To find a density of states near the Fermi level of 0.61 states/eV per atom, within 0.02 states/eV per atom, among 13 crystals with the cubic Laves structure, we calculate the density of states near the Fermi level of single candidates in turn, with PBE in VASP. For each candidate, the table lists the volume per atom from earlier calculations.

| candidate | volume per atom (Å³) |
|---|---|
| Li2Mg | 19.843 |
| ScAl2 | 18.199 |
| V2W | 14.214 |
| YPt2 | 18.945 |
| MgCd2 | 22.888 |
| YAl2 | 20.338 |
| LuNi2 | 14.856 |
| TaCr2 | 13.860 |
| ZrIr2 | 17.051 |
| CaIr2 | 18.162 |
| LuCo2 | 14.749 |
| TaRu2 | 15.573 |
| NbCr2 | 13.926 |

To choose the next candidate, we use a trend seen in earlier results for crystals with the cubic Laves structure: where the volume per atom is larger, the density of states near the Fermi level is mostly lower.

The first candidate is LuNi2, and its density of states near the Fermi level comes out as 0.66 states/eV per atom. This is too high, so we turn to a crystal with a larger volume per atom: TaRu2, whose volume per atom is 15.573 Å³. It gives 1.23 states/eV per atom. Here the rule of thumb fails: the result for TaRu2 moved away from the target. The volume per atom alone does not fix the outcome, and we keep searching. Since we are above the target, we choose a crystal with a larger volume per atom. MgCd2, at 22.888 Å³, gives 0.32 states/eV per atom. The last two results, joined by a straight line, reach the target at a volume per atom of roughly 20.557 Å³. YAl2, with 20.338 Å³, is the nearest candidate left, and its result is 0.59 states/eV per atom. This is the crystal we were looking for, and the search ends here after four runs.